# The share of In replaced by Al at which In4AsP3 (I2_12_12_1) has the wanted effective hole mass

Goal: find the share of In replaced by Al at which In4AsP3 (I2_12_12_1) has an effective hole mass of 0.320 mₑ (±0.004 mₑ). All runs used PBE in VASP. Runs are only available at 12.5, 62.5, 87.5 and 100 %.

The first run, at 62.5 %, gives 0.248 mₑ. That falls short, and the direction isn't clear from one run. At 12.5 % I get 0.100 mₑ. The last two runs, joined by a straight line, put the target near 87 %. The closest available, 87.5 %, gives 0.309 mₑ. Right direction, but not far enough, so next is 100 %: 0.319 mₑ. That is within the tolerance, so the search stops here.